We want to know at what biaxial strain in the (0001) plane the volume per atom of YSc2In2N5 (R3m) comes to 12.20 Å³, give or take 0.06 Å³. To find out, we run PBE in VASP. The settings we are able to run are -3, -1.5, 0, +1.5 and +3 %, and no others.

Starting at 0 %, we obtain 12.76 Å³. A value that is too high has to be corrected, and because stretching a crystal usually gives it more volume, the correction means going to -3 %. That run gives 12.20 Å³. This value is close enough to the target, and we stop after two runs.